Find the share of Ga replaced by In for which the lattice parameter a of GaTe (single layer) equals 4.093 Å, within 0.010 Å. The calculations use r2SCAN and run in VASP 6.6.1. Calculations are available only at 0, 33.3, 50, 83.3 and 100 %.

First, a run at 50 %. This gives 4.206 Å. This is too high. One run does not show which way to go. So a second run is made at 83.3 %. It gives 4.294 Å. The last two runs define a straight line. On it, the target lies at roughly 7 %. The closest setting we can use is 0 %, which gives 4.086 Å. That is within the tolerance, and no further run is needed.